The aim was a density of 3.53 g/cm³ for AlInP2 (P-4m2), to within 0.01 g/cm³, by adjusting the biaxial strain in the (001) plane. The calculations used rVV10 in Quantum ESPRESSO. Please keep in mind that only -1, 0, +1 and +2 % can be computed. Intermediate settings are not accessible.

At 0 %, the calculation gives 3.56 g/cm³. At this point the result is too high. It is known that stretching a crystal usually lowers its density, so the search moves to +1 %. This gives 3.53 g/cm³. The result is within the tolerance, which ends the search after two runs.